Adjusting the share of O replaced by F to reach a target maximum gap near the Fermi level in MgO (rock salt)

For MgO (rock salt), a maximum gap near the Fermi level of 3.7 eV is wanted, with a tolerance of 0.1 eV. The share of O replaced by F is changed from run to run, and the maximum gap near the Fermi level is calculated each time with r2SCAN in VASP. For this question, the settings at which runs can be carried out are 0, 6.25, 12.5 and 25 %, and no others.

The search is started at 6.25 %, where 5.1 eV is obtained. This value is too high. From a single run it cannot be told in which direction to go, so a second run is made at 12.5 %. It gives 4.6 eV. From the last two runs, a straight line gives about 23.7 % for the target. The closest available setting, 25 %, is chosen, and 3.7 eV is found. The difference from the target, 3.7 eV, is now within the tolerance, so the search can be ended.